To find which of 9 indium-doped crystals reaches a change in volume per atom of -0.6 % (within 0.1 %), I calculated candidates one after the other using PBEsol in the unnamed code. The table below collects the distance to the site's neighbours of the candidates from earlier calculations.

```
candidate   crystal structure                      defect  mean distance to neighbours (Å)
TiSiC2                    R3m  In-doped, cell of 28 atoms                           2.2194
MgPb5Se4S2               C2/m  In-doped, cell of 48 atoms                           2.9952
ZnHgSn2Sb4                I-4  In-doped, cell of 32 atoms                           2.8139
MgHg4Te5                I-4m2  In-doped, cell of 30 atoms                           2.8398
SiGeSn2O8                  P2  In-doped, cell of 48 atoms                           2.0929
W2MoSi5Ge                  Cm  In-doped, cell of 36 atoms                           2.7046
TaW2C                    R-3m  In-doped, cell of 28 atoms                           2.9666
CrMo3N4                 P-3m1  In-doped, cell of 32 atoms                           2.2139
HfTiGa4                 I-4m2  In-doped, cell of 24 atoms                           2.8749
```

Among indium-doped crystals, a larger distance to the site's neighbours has mostly gone with a smaller change in volume per atom in earlier results. That steered which candidate I picked next. The first candidate was In-doped W2MoSi5Ge, and its change in volume per atom came out as 1.3 %. Since the result was too high, I moved to a crystal with a larger distance to the site's neighbours, In-doped TaW2C (2.9666 Å), and got 0.1 %. The value was above the target. Going to a larger distance to the site's neighbours meant In-doped MgPb5Se4S2, at 2.9952 Å, which gave -0.5 %. That matches the target of -0.6 %, so the search among the crystals ended here after three runs.